This memo sets out a search for the biaxial strain in the (0001) plane giving ScGaN2 (P3m1) an elastic constant C13 of 114.69 GPa within 0.50 GPa, using PBEsol calculations in Quantum ESPRESSO. Only the settings -2, -1, 0, +1 and +2 % are available for calculation.

Starting at +1 %, the value obtained is 117.07 GPa.

Too high, and the direction is not yet known, so a second point was taken at −1 %, giving 122.33 GPa.

A straight line through the last two runs suggests +1.9 %. The nearest setting that can be used is +2 %, giving 114.94 GPa.

This meets the target of 114.69 GPa within tolerance. The search is complete after three runs.